Problem: 11 crystals that contain selenium are candidates for a refractive index of 2.08, within 0.04. We calculate them one by one with r2SCAN in the unnamed code. From earlier calculations, the candidates have the following values of minimum direct gap.

| candidate | structure | minimum direct gap (eV) |
|---|---|---|
| Sr2Cu2SeSF2 | P4mm | 1.895 |
| HfSiSe4 | I4_1/amd | 1.310 |
| GaAgSiSe4 | I-4 | 2.345 |
| MgSiSe3 | R-3 | 1.402 |
| Th2SeN2 | I4/mmm | 2.280 |
| AlCuSe2 | I-42d | 1.500 |
| Li2MgSiSe3S | Cm | 3.003 |
| Ca2MgSe3 | Cc | 3.553 |
| Na4SeSO8 | F222 | 4.670 |
| GeSe2 | I-42d | 2.237 |
| ZnSe | zinc blende | 1.868 |

Earlier results for crystals that contain selenium show minimum direct gap and refractive index mostly moving in opposite directions: a larger minimum direct gap, a lower refractive index. The next candidate is chosen accordingly.

First, Th2SeN2. Its refractive index comes out as 2.78.

To bring the value down, we choose a larger minimum direct gap. Ca2MgSe3 has 3.553 eV and gives 1.97.

The last two results, on a straight line, meet the target at a minimum direct gap of about 3.380 eV. Nearest among those left: Li2MgSiSe3S, 3.003 eV, giving 2.10.

This is the one looked for. It agrees with 2.08 within the tolerance.